**Dependence of the band gap of ScInO3 (R3c) on the biaxial strain in the (0001) plane**

The question is at which biaxial strain in the (0001) plane the band gap of ScInO3 (R3c) reaches 2.84 eV, within 0.01 eV. Calculations with PBEsol in Quantum ESPRESSO 7.5 provide the answer. Calculations are available only at -2, -1, 0, +1 and +2 %, so the search is confined to these settings.

Starting at -1 %, the calculation gives 2.90 eV. The value is too high, but the direction of the required change is not yet known. A calculation at -2 % gives 2.94 eV.

The last step went in the wrong direction, so the next calculation is made on the other side, at 0 %. It gives 2.84 eV. This lies within the tolerance, and the search ended there.